# On the biaxial strain in the (001) plane at which SnF4 (I4/mmm) attains a set density

Target: a density of 5.45 g/cm³ for SnF4 (I4/mmm), within 0.01 g/cm³, reached by adjusting the biaxial strain in the (001) plane. Each run is an LDA calculation in CP2K. Only the settings -1.6, -0.8, 0, +0.8 and +1.6 % can be used for runs.

The search begins at 0 %, which gives 5.30 g/cm³. The value so far is too low. Since stretching a crystal usually lowers its density, -0.8 % was run next. It gave 5.38 g/cm³. A straight line through the two latest results meets the target at about -1.50 %. The setting -1.6 % is taken as nearest and gives 5.46 g/cm³. This is close enough to the target. The search was completed in three runs.